At what biaxial strain in the (100) plane does the density of SiGeO4 (Cmmm) come to 5.06 g/cm³, within 0.01 g/cm³? Calculations with PBE in SIESTA answer this. The available settings are limited to -1, -0.5, 0, +0.5 and +1 %.

The first calculation is done at -0.5 %. It comes out at 5.10 g/cm³. Our current value is too high, and stretching a crystal usually lowers its density. The search therefore moves to 0 %, which gives 5.06 g/cm³. That is within the tolerance, so the search ends here.